**Tuning the volume per atom of Sr2IBr3 (P-6m2) by biaxial strain in the (10-10) plane**

The question addressed here is what biaxial strain in the (10-10) plane gives Sr2IBr3 (P-6m2) a volume per atom of 46.67 Å³, allowing a deviation of 0.05 Å³. It is answered by calculations with PET-OMAD-S+D3(BJ) in UPET. Runs can be carried out at 0, +0.75, +1.5 and +2.25 % and at no other settings.

The search begins at 0 %, where the result is 45.73 Å³.
So far the value is too low. It is known that stretching a crystal usually gives it more volume. The search therefore continues with +1.5 %, and the result is 46.32 Å³.
According to a straight line through the last two values, the target should be met at roughly +2.39 %. The run at +2.25 %, the nearest setting available, gives 46.65 Å³.
The result is within the tolerance, so no further runs are needed. The search required three runs in total.